This section seeks the biaxial strain in the (001) plane that brings the strain normal to the plane of Cu2AuSn3 (Cm) to -0.77 % within 0.20 %, using a series of PBE calculations in the unnamed plane-wave code. The set of settings at which calculations were possible is limited to -1.5, -0.75, +0.75 and +1.5 %.

The first calculation, at -0.75 %, gives 0.84 %.
The search has so far produced a value that is too high. As a crystal that is stretched in a plane usually gets thinner across it, the next run is made at +0.75 %, which returns -0.80 %.
The target is thus reached within the tolerance, and the search ends here.